Which of 10 crystals that contain potassium has an effective electron mass of 0.53 mₑ within 0.02 mₑ? Candidates are calculated one after the other with WC in GPAW 26.7.0. Values of band gap for each candidate, from earlier calculations, are listed below.

```json
[
  {"candidate": "KSnAs", "structure": "P6_3mc", "band gap (eV)": 0.398},
  {"candidate": "KZnF3", "structure": "cubic perovskite", "band gap (eV)": 3.679},
  {"candidate": "KLuS2", "structure": "R-3m", "band gap (eV)": 2.120},
  {"candidate": "KNbO3", "structure": "cubic perovskite", "band gap (eV)": 1.526},
  {"candidate": "K2Na2Br2O", "structure": "I4/mmm", "band gap (eV)": 1.216},
  {"candidate": "K2SnCl6", "structure": "Fm-3m", "band gap (eV)": 2.399},
  {"candidate": "Rb2KScF6", "structure": "Fm-3m", "band gap (eV)": 6.613},
  {"candidate": "K3BrO", "structure": "Pm-3m", "band gap (eV)": 0.995},
  {"candidate": "K2PdBr4", "structure": "P4/mmm", "band gap (eV)": 1.167},
  {"candidate": "K3Sb", "structure": "Fm-3m", "band gap (eV)": 0.862}
]
```

In earlier results for crystals that contain potassium, band gap and effective electron mass mostly increase together. Candidates are chosen accordingly. For K2Na2Br2O, the first candidate, the calculated effective electron mass is 0.37 mₑ. Too low. Moving to a larger band gap, the next run is K2SnCl6 (band gap 2.399 eV), with a result of 0.46 mₑ. A linear estimate from the last two results gives a band gap of roughly 3.319 eV. The closest remaining candidate is KZnF3 (3.679 eV), with a result of 0.44 mₑ. With KZnF3 the deviation increased, against the expected trend. The band gap alone does not account for the result, so further runs follow. Since the value is below the target, Rb2KScF6 is chosen next for its larger band gap of 6.613 eV. It yields 0.52 mₑ. This crystal is the one sought, and the search ends.